We seek the strain along [0001] under uniaxial stress at which CoIr (R-3m) has a uniaxial stress of 11.5 GPa (tolerance 1.0 GPa). The uniaxial stress is calculated with PBEsol, using VASP. Only -2.4, -1.2, +1.2 and +2.4 % may be used as settings for the runs.

At +1.2 % the result is 6.1 GPa.

The current result is too low. Given that more stretching needs more tensile stress, +2.4 % is the sensible next choice, and it yields 11.6 GPa.

That is close enough to the target, so we stop here.

By interpolation, the setting for exactly 11.5 GPa is about +2.38 %.